We determine the biaxial strain in the (010) plane for which the in-plane stress of Zn3CdTe2S2 (Cmm2) equals −0.968 GPa within 0.200 GPa, and we do so by running r2SCAN calculations in GPAW. Our runs are limited to the settings -2, -1, +1 and +2 %.

The search starts at +1 %, where the result is 1.018 GPa. So far the result is too high. We know that more stretching needs more tensile stress. This points to −2 %, which yields −2.074 GPa.

From a linear estimate based on the last two runs, we expect the target near −0.9 %. We run at −1 %, the closest available setting, and obtain −1.027 GPa. This lies within the tolerance of the target, so the search ends after three runs.